One at a time, 13 crystals that contain lead are calculated with HSE06@PBE in GPAW until one has a minimum direct gap of 3.06 eV, within 0.20 eV. Crystal structures were relaxed with PBEsol before these calculations. Each candidate's mean atomic mass is known beforehand. The values are as follows.

| candidate | structure | mean atomic mass (u) |
|---|---|---|
| Sr2ZrPbO6 | P4/m | 57 |
| Pb6Te5Se | P2/m | 163 |
| CsPbI3 | P4/mbm | 144 |
| BaLaPbPO6 | F-43m | 61 |
| Ge2PbTe2Se | P1 | 114 |
| MgZrHfPbO6 | I-4 | 60 |
| SrHf2PbS6 | Amm2 | 84 |
| Pb3Te2Se | P-6m2 | 159 |
| CdGePbS4 | I-4 | 74 |
| Sr2HfPbO6 | Fm-3m | 66 |
| Ir2Pb2O7 | Fd-3m | 83 |
| CaHfSnPbO6 | F-43m | 64 |
| Pb4Te3S | Pm | 155 |

Among crystals that contain lead, a higher mean atomic mass has mostly gone with a smaller minimum direct gap in earlier results. The search uses this as a guide, within crystals that contain lead.

The first candidate is MgZrHfPbO6, with a minimum direct gap of 4.60 eV. Since the value is too high, SrHf2PbS6 is chosen for its higher mean atomic mass of 84 u. Its result is 1.93 eV. Linear estimate from the last two results: a mean atomic mass of about 74 u. The closest remaining candidate is CdGePbS4, at 74 u. It gives 3.13 eV. The crystal matches the target of 3.06 eV, so no further crystals need checking.